Screening crystals that contain oxygen for a chosen band gap

The task: find which of 13 crystals that contain oxygen reaches a band gap of 5.568 eV, within 0.200 eV, calculating one candidate at a time with G0W0@PBE in VASP. These calculations use structures previously relaxed with r2SCAN. The candidates and their known mean atomic mass are as follows:

```
candidate           mean atomic mass (u)
ZrTeH2O6 (R-3)                     31.68
SrO2 (I4/mmm)                      39.87
GaHO2 (Pnnm)                       25.68
SiGe3O8 (C2/m)                     31.16
Sr2TiSnO6 (P4/mmm)                 43.78
AlGaCu2O4 (P-3m1)                  35.97
BaTi2SnO6 (Amm2)                   44.78
SiO2 (rutile)                      20.03
Hf2SiGeO8 (C2/m)                   48.81
BaSrTi2O6 (P4/mmm)                 41.67
Si2GeO6 (C2)                       24.98
Zr2HfTiO8 (I-42m)                  44.73
ZnGeO3 (R3c)                       37.20
```

The choice is guided by earlier results for crystals that contain oxygen: where the mean atomic mass is higher, values of band gap are mostly lower. Calculated first, ZrTeH2O6 gives 4.562 eV. That is too low, so a crystal with a lower mean atomic mass comes next: GaHO2, with 25.68 u. It gives 5.464 eV. This is the crystal that was looked for, and the search ends.